# Searching films with (11-20) faces for a target surface energy

Using PET-OMAD-S in UPET, candidates from 12 films with (11-20) faces are calculated one after the other until one has a surface energy within 0.1 J/m² of 2.1 J/m².

From earlier runs, the mean nearest-neighbour distance of each candidate is as follows.

| candidate | crystal structure | film | mean nearest-neighbour distance (Å) |
|---|---|---|---|
| ZrTiC2(11-20) | R-3m | 8.0 Å | 2.1289 |
| GaAlAs2(11-20) | R3m | 10.1 Å | 2.4396 |
| GeSnTeSe(11-20) | R3m | 4.2 Å | 2.6676 |
| Ga3In2As4P(11-20) | R3m | 6.1 Å | 2.4500 |
| GaBSb2(11-20) | R3m | 8.0 Å | 2.3449 |
| MgCdTe2(11-20) | R3m | 4.6 Å | 2.7320 |
| WC(11-20) | wurtzite | 9.4 Å | 2.0070 |
| TaPbSe2(11-20) | P-6m2 | 6.8 Å | 2.6266 |
| In3SbAsP(11-20) | P3m1 | 4.3 Å | 2.5840 |
| NbSiGeC(11-20) | P3m1 | 5.5 Å | 2.0642 |
| ZnTe(11-20) | wurtzite | 8.5 Å | 2.5815 |
| CdCN2(11-20) | R-3m | 5.3 Å | 1.4680 |

Among films with (11-20) faces, a larger mean nearest-neighbour distance has mostly gone with a lower surface energy in earlier results, so the choice is made with that in mind.

For NbSiGeC(11-20), the first candidate, the calculated surface energy is 1.3 J/m².

With the value too low, WC(11-20) comes next for its smaller mean nearest-neighbour distance of 2.0070 Å, and it gives 2.1 J/m².

Close enough to 2.1 J/m². This crystal is the one, found after two runs.